## Selection from point defects in crystals that contain aluminium by maximum gap near the Fermi level

Here the question is which of 10 point defects in crystals that contain aluminium reaches a maximum gap near the Fermi level of 1.651 eV within 0.070 eV, answered by calculating one candidate at a time with r2SCAN in VASP. From earlier calculations, the distance to the site's neighbours is already known for every candidate. These values are collected below.

\begin{tabular}{lrrr}
\hline
candidate & crystal structure & defect & mean distance to neighbours (Å) \\
\hline
GaAlN2 & P3m1 & Ge-doped, cell of 32 atoms & 1.9665 \\
Al2GaInN4 & P-42m & Si-doped, cell of 32 atoms & 1.7885 \\
Al5Ga3N8 & Cm & 12.5\% C & 1.9861 \\
AlGa2Sb2As & Imm2 & Si-doped, cell of 30 atoms & 2.4030 \\
AlGaAsP & Pmm2 & In-doped, cell of 32 atoms & 2.5627 \\
InAlN2 & R3m & Si-doped, cell of 28 atoms & 1.7709 \\
AlGaInSb3 & Cm & Sn-doped, cell of 24 atoms & 2.8799 \\
Al5SbAs2P2 & Imm2 & Ge-doped, cell of 30 atoms & 2.4326 \\
ScAlGaN3 & P3m1 & Hf-doped, cell of 24 atoms & 2.1923 \\
Ga3AlN4 & P-43m & Pb-doped, cell of 32 atoms & 2.2521 \\
\hline
\end{tabular}

Earlier results for point defects in crystals that contain aluminium show that those with a larger distance to the site's neighbours mostly have a smaller maximum gap near the Fermi level. This trend guided the choice of candidates.

1. For Ge-doped Al5SbAs2P2, the first candidate, the result is 1.126 eV.
2. Below target. Next is Hf-doped ScAlGaN3, chosen for its smaller distance to the site's neighbours (2.1923 Å), with the result 1.611 eV.

This crystal is therefore the one sought, and the search ends here.